The task is to pick, from 13 crystals of space group R32, a crystal whose elastic constant C13 is 108 GPa, give or take 3 GPa. Each candidate is calculated in turn with MACE-MPA-0+D3(BJ), using MACE. Before we begin, it helps to look at the volume per atom of each candidate. The values come from earlier calculations and are shown below.

| candidate | volume per atom (Å³) |
|---|---|
| ScGaO3 | 10.783 |
| AlInS3 | 19.398 |
| LuGaO3 | 11.612 |
| ScAlO3 | 10.123 |
| YSc3B4O12 | 10.886 |
| LuYO3 | 13.985 |
| PbGeO3 | 13.056 |
| ScAl5N6 | 10.219 |
| AlInSe3 | 22.753 |
| GeSnO3 | 12.571 |
| AlInO3 | 10.650 |
| SrTi2B2O7 | 15.809 |
| MgSiO3 | 8.737 |

Earlier results for crystals of space group R32 show that those with a larger volume per atom mostly have a lower elastic constant C13. We can use this to guide our choice among the candidates.

To begin, we calculate AlInSe3 and obtain an elastic constant C13 of 47 GPa. Too low, so next comes LuYO3 with a smaller volume per atom of 13.985 Å³, giving 93 GPa. Joining the last two results with a straight line points to a volume per atom near 11.126 Å³. We choose YSc3B4O12, whose volume per atom of 10.886 Å³ is closest, and get 89 GPa. The result for YSc3B4O12 moved away from the target, against the rule of thumb. So the volume per atom is not all that matters here. We continue the search. Since the value is too low, a crystal with a smaller volume per atom is chosen next. This is MgSiO3, with 8.737 Å³, and it gives 109 GPa. That is within the tolerance, which means we have found the crystal we wanted.